The task is to find the biaxial strain in the (100) plane at which W2Mo2TeSe7 (Cm) has a volume per atom of 21.89 Å³, to within 0.05 Å³, using calculations with rVV10 in the unnamed code. You are limited to the settings -0.75, 0, +0.75 and +1.5 %, and no runs can be made at values in between.

As a starting point we take -0.75 %, and the result is 21.80 Å³. Since the value is too low and stretching a crystal usually gives it more volume, there is no need to test settings on the other side. The next run, at +0.75 %, produces 22.29 Å³.

The target now lies between the results at -0.75 % and +0.75 %, so we try 0 %, which lies between them. It gives 22.05 Å³. Since -0.75 % and 0 % are neighbouring settings and neither of their results comes within the tolerance of the target, there is nothing left to try, even though the target of 21.89 Å³ lies between them. We therefore record -0.75 %, with 21.80 Å³, as the closest setting, and note that linear interpolation puts the target at about -0.48 %.